We look for the biaxial strain in the (0001) plane that gives Ga3InCu4O8 (P-3m1) a strain normal to the plane of -0.70 %, within 0.10 %. Each run is a PBE calculation in VASP. Runs were possible at a fixed set of settings only. These were -3, -1.5, +1.5 and +3 %.

The first run is at +3 %. It gives -1.39 %. It is known that a crystal that is stretched in a plane usually gets thinner across it. With the value too low, the search turns to +1.5 %. The result there is -0.69 %.

That meets the target of -0.70 %, so the search is over. An interpolation between the runs puts the exact value of -0.70 % at about +1.52 %.